## Screening crystals of space group P6_3/m by maximum zone-centre phonon frequency without LO shift

We have 12 crystals of space group P6_3/m. We want one whose maximum zone-centre phonon frequency without LO shift is 176.9 cm⁻¹, give or take 30.0 cm⁻¹. Candidates are calculated one by one with PET-MAD-S 1.6 in UPET. From earlier calculations we have the mean nearest-neighbour distance of all candidates. The table lists them.

| candidate | mean nearest-neighbour distance (Å) |
|---|---|
| Sn3Sb4 | 2.863 |
| Sc3Ru2 | 2.649 |
| LaCl3 | 2.954 |
| Si3N4 | 1.732 |
| LaBr3 | 3.109 |
| BaMo3Te3 | 2.869 |
| LaI3 | 3.331 |
| Ti3S4 | 2.427 |
| Sn3N4 | 2.034 |
| Ge3N4 | 1.832 |
| Si3As3N | 2.012 |
| Sn3P4 | 2.513 |

For crystals of space group P6_3/m, earlier results link mean nearest-neighbour distance and maximum zone-centre phonon frequency without LO shift. Where the mean nearest-neighbour distance is larger, the maximum zone-centre phonon frequency without LO shift is mostly lower. That steers the search. Our first choice is Si3N4. The calculation gives 1044.4 cm⁻¹. This is above the target. Next comes LaBr3, whose mean nearest-neighbour distance is larger: 3.109 Å. It gives 159.3 cm⁻¹. This crystal meets the target of 176.9 cm⁻¹. The search is complete.